Which pressure gives Mg2SiO4 (I4/mmm) the wanted lattice parameter a

I looked for the pressure at which the lattice parameter a of Mg2SiO4 (I4/mmm) comes to 3.433 Å, within 0.003 Å, using PBE in VASP. The available settings for runs are 0, 2.5, 5 and 10 GPa, and no others.

Run one, at 0 GPa: 3.498 Å. The value so far is too high. Since pressure usually shortens the lattice parameters, the next run was 5 GPa, which gave 3.463 Å. From a straight line through the last two points, the target falls at about 9.3 GPa. At 10 GPa, the nearest setting, the result is 3.433 Å. This meets the target of 3.433 Å within the tolerance, and the search stops after three runs.